Runs in LAMMPS 22 Jul 2025 with rigid-ion Morse are used to find the strain along [001] under uniaxial stress at which the uniaxial stress of CaNiSi2O6 (C2/c) comes to 3.3 GPa, to within 0.3 GPa. No setting other than -2, -1, +1 and +2 % can be run.

At -2 %, the first calculation gives -3.4 GPa. The value so far is too low. Since more stretching needs more tensile stress, the next setting is -1 %, on the side this points to. It gives -1.7 GPa. A straight line through the two latest points meets the target at roughly +1.9 %. Next is +2 %, the nearest available, giving 3.5 GPa. This lies close enough to the target of 3.3 GPa, and the search stops after three runs.